Biaxial strain in the (0001) plane required for a target density of HfSnSe2S2 (P3m1)

Target: a density of 6.40 g/cm³ for HfSnSe2S2 (P3m1), within 0.03 g/cm³, set by biaxial strain in the (0001) plane. Runs use PBE+D3(BJ) in VASP 6.6.1. The accessible settings are limited to -4.5, -3, -1.5 and 0 %.

The search begins at 0 %, giving 6.05 g/cm³. Because stretching a crystal usually lowers its density, a value that is too low calls for a move to -3 %. That setting gives 6.34 g/cm³.

Moving further in the same direction, a run at -4.5 % gives 6.50 g/cm³. Between the neighbouring settings -4.5 % and -3 %, the results pass the target 6.40 g/cm³ without either coming within the tolerance. Setting -3 % comes closest, with 6.34 g/cm³. By linear interpolation the target would be reached at about -3.6 %.